Which of 12 crystals of three elements has a band gap of 0.8 eV, within 0.2 eV? Candidates are calculated one by one, using HSE06 in VASP. Structural relaxation was carried out separately, with r2SCAN, prior to these calculations.

For guidance, the mean atomic mass of each candidate, already known, is tabulated below.

```
candidate   structure  mean atomic mass (u)
SiPbP2          I-42d                 74.31
TiSnCl6         Fm-3m                 47.41
Co2Si3Ge        Pn-3m                 45.79
InTlSe2           R3m                119.29
Al5BN6           P3m1                 19.15
LaInO3           Pnma                 60.35
MgTiSe3           R-3                 61.82
Hf2InC       P6_3/mmc                120.95
Zr2Se3S          P2_1                 75.24
Ca2SnO4          Imma                 37.55
LaAgSe2    P2_12_12_1                101.18
Ta2CuO6          Cmmm                 57.94
```

In crystals of three elements, earlier calculations show the band gap tending to be smaller when the mean atomic mass is higher. Candidates are chosen with this in mind. First candidate: LaInO3, giving a band gap of 4.3 eV. Being too high, this points towards a higher mean atomic mass. The candidate Hf2InC, with a mean atomic mass of 120.95 u, gives 0.0 eV. From the last two results, a linear estimate puts the target at a mean atomic mass of roughly 109.68 u. Among those left, LaAgSe2 is nearest with 101.18 u. It yielded 2.4 eV. The last two results, joined by a straight line, point to a mean atomic mass of about 114.36 u. InTlSe2, with 119.29 u, is the closest remaining candidate and gives 0.9 eV. This is the crystal sought, and the search ends after four runs.